Among 10 films with (11-20) faces, we searched for one with a surface energy of 0.46 J/m², within 0.07 J/m², calculating one candidate at a time with UPET 0.3.1 at the PET-OMat-S level.

The mean nearest-neighbour distance of each candidate is known from earlier calculations and is listed in the following table.

| candidate | crystal structure | film | mean nearest-neighbour distance (Å) |
|---|---|---|---|
| HfNbN2(11-20) | P-6m2 | 4.6 Å | 2.07 |
| AlGaSbP(11-20) | P3m1 | 6.1 Å | 2.44 |
| GaInAs2(11-20) | P3m1 | 4.1 Å | 2.48 |
| Ti2Al3Co3(11-20) | R3m | 6.9 Å | 2.49 |
| NaScO2(11-20) | R-3m | 6.3 Å | 2.09 |
| Si2GeSnC2(11-20) | P3m1 | 6.9 Å | 1.98 |
| Cd2SeS(11-20) | R3m | 4.2 Å | 2.52 |
| Al3SbAs2(11-20) | P3m1 | 8.3 Å | 2.50 |
| ZnSiP2(11-20) | R3m | 5.7 Å | 2.24 |
| TaNbC2(11-20) | R-3m | 4.8 Å | 2.18 |

For films with (11-20) faces, earlier results indicate that the surface energy is mostly lower where the mean nearest-neighbour distance is larger. We use this to guide the choice. The first candidate is Si2GeSnC2(11-20), with a calculated surface energy of 0.86 J/m². With the result above the target, we turned to HfNbN2(11-20), whose mean nearest-neighbour distance of 2.07 Å is larger, and found 2.10 J/m². For HfNbN2(11-20), the result moved away from the target rather than toward it, indicating that more than the mean nearest-neighbour distance is at play. Being too high, this led us to a candidate with a larger mean nearest-neighbour distance, namely GaInAs2(11-20) (2.48 Å), for which the calculation gives 0.35 J/m². A linear estimate from the last two results places the target near a mean nearest-neighbour distance of 2.45 Å. The closest remaining candidate is AlGaSbP(11-20), with 2.44 Å. It gives 0.45 J/m². Since this lies within the tolerance, this crystal is the one that was looked for, and four runs were needed in all.